Finding a target volume per atom among crystals that contain palladium

PBEsol calculations in VASP are used to find, among 14 crystals that contain palladium, one with a volume per atom of 12.92 Å³. A result within 0.30 Å³ counts as a match. Candidates are calculated one by one. The mean atomic mass is available for all candidates before the search. The list follows.

| candidate | structure | mean atomic mass (u) |
|---|---|---|
| HfAlPd | half-Heusler | 104 |
| Ni2PdPt | Pmmm | 105 |
| Fe3Pd2 | I4/mmm | 76 |
| Cs4PdPt | R-3m | 139 |
| Fe2CoNi4Pd | Pmmm | 64 |
| SrPd2GeAs | I4mm | 90 |
| NiPd2IrGe4 | Pm | 94 |
| PdPt5Ge3 | Amm2 | 144 |
| Pd6Pt2Si7Ge | Pm | 81 |
| Al7Pd3 | Im-3m | 51 |
| Pd3Ir3Si2Ge | P-6 | 114 |
| TaPdGe | P4/nmm | 120 |
| CoNi2Pd | R3m | 71 |
| FeNi2Pd | Pmm2 | 70 |

The choice is guided by earlier results for crystals that contain palladium. In these, a higher mean atomic mass mostly comes with a larger volume per atom.

First candidate: FeNi2Pd, with a volume per atom of 11.78 Å³. Below the target. The search turns to Fe3Pd2, whose mean atomic mass is 76 u, a higher value. Its result is 12.87 Å³. This crystal is the one sought. The search ends.